Using VASP 6.6.1 at the PBE+D3(BJ) level, we search for the biaxial strain in the (0001) plane at which the volume per atom of ReMoTeS3 (P3m1) equals 18.333 Å³ within 0.020 Å³. In the present work, only the settings -1.5, -1, -0.5 and 0 % were accessible to calculation.

At 0 %, the first result is 18.469 Å³. The current value is too high. As stretching a crystal usually gives it more volume, the appropriate next setting is -0.5 %, for which the calculation returned 18.335 Å³. The value thus meets the target of 18.333 Å³ within the stated tolerance, and the search ends here after two runs.